We sought the pressure at which the volume per atom of NbInS4 (R-3m) reaches 21.03 Å³, within 0.30 Å³, using PET-OMat-S calculations in UPET. Runs can be carried out only at 0, 5, 10 and 20 GPa, with no intermediate settings.

We began at 20 GPa, which yields 15.91 Å³. With the current value too low, the choice of the next setting follows from the fact that pressure lowers the volume per atom. Accordingly, 5 GPa is calculated next and yields 19.79 Å³.

From a straight line through the last two points, the target should lie at roughly 0.2 GPa. The run at 0 GPa, the nearest setting available, yields 21.03 Å³. This agrees with the target of 21.03 Å³ within the tolerance, and the search therefore ends here.